Crystals of space group R-3 that contain oxygen: search for a set density

This search looked for a crystal among 11 crystals of space group R-3 that contain oxygen whose density came to 8.2 g/cm³ within 0.1 g/cm³, calculating each candidate in turn with SevenNet-0 in SevenNet.

For all candidates, the mean atomic mass had been known in advance:

```json
[
  {"candidate": "TiZnO3", "mean atomic mass (u)": 32.2},
  {"candidate": "HfZnO3", "mean atomic mass (u)": 58.4},
  {"candidate": "NbSbH2O6", "mean atomic mass (u)": 31.3},
  {"candidate": "TiAlO3", "mean atomic mass (u)": 24.6},
  {"candidate": "Sr2ScBiO6", "mean atomic mass (u)": 52.5},
  {"candidate": "ZnGeO3", "mean atomic mass (u)": 37.2},
  {"candidate": "ZrCuO3", "mean atomic mass (u)": 40.6},
  {"candidate": "Na2MgC2O6", "mean atomic mass (u)": 17.3},
  {"candidate": "LiTaO3", "mean atomic mass (u)": 47.2},
  {"candidate": "ZrZnO3", "mean atomic mass (u)": 40.9},
  {"candidate": "ScFeO3", "mean atomic mass (u)": 29.8}
]
```

Among crystals of space group R-3 that contain oxygen, a higher mean atomic mass had mostly gone with a higher density in earlier results, and the candidates were chosen accordingly.

1. The first candidate, LiTaO3, gave a density of 6.8 g/cm³.
2. The result fell short of the target, and HfZnO3, whose mean atomic mass was 58.4 u, was chosen for its higher mean atomic mass. It gave 8.2 g/cm³.

With this result, the crystal that had been sought was found after two runs.